**Search among crystals that contain selenium for a given minimum direct gap**

Problem: which of 12 crystals that contain selenium has a minimum direct gap of 1.55 eV, within 0.07 eV? The minimum direct gap is calculated with HSE06@PBE in GPAW, one candidate at a time. The structures used here are those relaxed with PBE.

The mean atomic mass is already known for each candidate and is listed below.

```
candidate    structure  mean atomic mass (u)
GaTlTeSe        P4/mbm                 120.2
Mg3Hg3Se5S          Cm                  91.8
Cd8Te3SeS4        P3m1                  93.1
ZnIn2Se4         I-42m                  87.3
Mg3Se2S          P-6m2                  43.8
Li4PbSe2I2      P4/mmm                  71.9
Zn2CdSeS2         Imm2                  64.4
K2Na3Ag3Se4         Cm                  65.6
MgBeSe2         P6_3mc                  47.8
Zn8SeS7           P3m1                  51.7
MgZn5Se3S3        P3m1                  57.0
Y2Se2S           P-6m2                  73.6
```

Earlier results for crystals that contain selenium show that those with a higher mean atomic mass mostly have a smaller minimum direct gap. This guides the choice of the next candidate.

We start with Y2Se2S. The result is 2.63 eV. Since the value exceeds the target, we move to a higher mean atomic mass and take Cd8Te3SeS4, whose mean atomic mass is 93.1 u. The result is 0.85 eV. A line through the last two points meets the target at a mean atomic mass of about 85.4 u. ZnIn2Se4, with 87.3 u, lies closest and yields 1.58 eV. The result is within the tolerance, so this is the crystal that was looked for.